For TaNbC2 (C2/m), the task is to tune the share of Ta replaced by V until the formation energy is -0.6680 eV/atom to within 0.0070 eV/atom. The calculations were done with PET-OMAD-S in UPET. Runs are limited to 0, 33.3, 66.7 and 100 %, and no other settings are available.

First run: 100 %, giving -0.5306 eV/atom. Since the first run used an extreme setting and its value was too high, the search can only move one way from there. The next run, with 33.3 %, gave -0.6115 eV/atom. Still not there, though the change went the right way. The next run, at 0 %, gives -0.6643 eV/atom. This one is inside the tolerance, which ends the search.